Among 11 crystals that contain ruthenium, the aim is to find one with a transverse speed of sound of 3.23 km/s, within 0.07 km/s, calculating one candidate at a time with r2SCAN in the unnamed code.

The table below lists the volume per atom of each candidate, taken from earlier calculations.

```json
[
  {"candidate": "ZrPtRuSi2", "structure": "I-4m2", "volume per atom (Å³)": 15.6},
  {"candidate": "NbRuSi", "structure": "half-Heusler", "volume per atom (Å³)": 17.0},
  {"candidate": "Al6Co3PtRu2", "structure": "P4/mmm", "volume per atom (Å³)": 12.5},
  {"candidate": "AlRu2Si", "structure": "P4/mmm", "volume per atom (Å³)": 12.7},
  {"candidate": "TaAlCoRu", "structure": "P4mm", "volume per atom (Å³)": 13.8},
  {"candidate": "AgPt2Ru", "structure": "P3m1", "volume per atom (Å³)": 15.3},
  {"candidate": "CuAgRu", "structure": "P3m1", "volume per atom (Å³)": 14.1},
  {"candidate": "ThRu2Ge2", "structure": "I4/mmm", "volume per atom (Å³)": 18.2},
  {"candidate": "Nb4Ru2CN", "structure": "P-3m1", "volume per atom (Å³)": 13.7},
  {"candidate": "Al2CoRu", "structure": "Heusler", "volume per atom (Å³)": 12.3},
  {"candidate": "TiNbRuMo", "structure": "F-43m", "volume per atom (Å³)": 15.6}
]
```

The choice of the next candidate draws on earlier results for crystals that contain ruthenium: there, a larger volume per atom mostly accompanies a lower transverse speed of sound.

First, ThRu2Ge2 is calculated, giving a transverse speed of sound of 2.71 km/s. With the value too low, NbRuSi follows, having a smaller volume per atom of 17.0 Å³. It gives 2.78 km/s. The result is too low, so the next candidate should have a smaller volume per atom: TiNbRuMo, at 15.6 Å³, which gives 3.23 km/s. This crystal is therefore the one that was sought.